Problem: which of 11 crystals that contain tellurium has an effective electron mass of 0.159 mₑ, within 0.020 mₑ? We calculate the effective electron mass one candidate at a time, with MS2 in VASP 6.6.1. The table lists the band gap of each candidate. These values come from earlier calculations.

| candidate | structure | band gap (eV) |
|---|---|---|
| ZnCdTe2 | P-4m2 | 1.17 |
| Cd5Te2Se2S | Imm2 | 0.81 |
| SrTe | rock salt | 2.05 |
| Cd4Te2SeS | P3m1 | 0.46 |
| Mg3CdTe2Se2 | Pmmm | 0.41 |
| ZnTe | R3m | 1.61 |
| K3NaTe2O6 | P-3 | 3.75 |
| MgCdTeSe | Pmm2 | 1.56 |
| Cd4TeSeS2 | Cm | 0.78 |
| MgHgTeSe | Pmm2 | 0.72 |
| MgMnTeSe | Pmm2 | 1.92 |

Among crystals that contain tellurium, a larger band gap mostly goes with a larger effective electron mass. This is known from earlier results. It helps us choose the next candidate.

A first calculation for Cd4Te2SeS yields an effective electron mass of 0.092 mₑ. Too low. Next comes MgHgTeSe, with a larger band gap of 0.72 eV. It yields 0.095 mₑ. The result falls short of the target. The next candidate should have a larger band gap. We take Cd5Te2Se2S, whose band gap is 0.81 eV, and obtain 0.088 mₑ. The result for Cd5Te2Se2S moved away from the target. This goes against the rule of thumb. Clearly the band gap is not all that counts. We continue the search. We are below the target. We therefore move to a larger band gap. The candidate ZnCdTe2 has 1.17 eV and gives 0.092 mₑ. The last result lies below the target. We pick MgCdTeSe, since its band gap of 1.56 eV is larger. Its result is 0.163 mₑ. This lies within the tolerance. The search therefore stops at this crystal.